For Ga3InO6 (R3), the share of Ga replaced by Al is sought at which the lattice parameter c comes to 13.49 Å (within 0.01 Å). Calculations with PBE in VASP were used for this. Runs can only be performed at the following settings: 0, 33.3, 66.7 and 100 %.

The first run, at 100 %, gives 13.46 Å. The first run was made at an extreme of the available settings, and its result was too low. Only settings on one side therefore remain, so 33.3 % was tried next. This gave 13.77 Å. The target is bracketed by 33.3 % and 100 %. At 66.7 %, which lies between them, 13.49 Å is obtained. The result is close enough to the target of 13.49 Å, and three runs were needed in total.

Each of the runs discussed above is collected in the table that follows, ordered as they were run.

```
share replaced (%)  c (Å)
100                 13.46
33.3                13.77
66.7                13.49
```